# Solving for the strain along [100] under uniaxial stress at which GaAl3As4 (Amm2) reaches a target uniaxial stress

The strain along [100] under uniaxial stress is varied for GaAl3As4 (Amm2). The aim is a uniaxial stress of -1.9 GPa, with a tolerance of 0.4 GPa. The unnamed code computes each run with r2SCAN+D3(BJ)-ATM. The search is limited to the settings -3, -1.5, +1.5 and +3 %.

First run: at -3 %, the value is -3.9 GPa. The value so far is too low. We know that more stretching needs more tensile stress. The next setting is therefore +1.5 %. It gives 1.7 GPa. A linear estimate puts the target at about -1.4 %. The closest setting we can use is -1.5 %. This yields -1.9 GPa. The result is close enough to -1.9 GPa. No further run is needed.